The aim is to find the biaxial strain in the (001) plane for which TiTaSi2 (Cmmm) has a volume per atom of 14.93 Å³, to within 0.02 Å³. Calculations with PET-OMat-S, carried out in UPET, serve this purpose. For this purpose, computations are limited to the values -3, -2, -1 and 0 %.

The starting point is 0 %, which gives 15.41 Å³. The result so far is too high. The relation that stretching a crystal usually gives it more volume determines the side on which the search continues, and the calculation at -1 % yields 15.26 Å³.

A straight line through the last two runs reaches the target at about -3.2 %. The nearest available setting is -3 %, which gives 14.93 Å³. The target is thereby reached within the tolerance, and the search closes after three runs.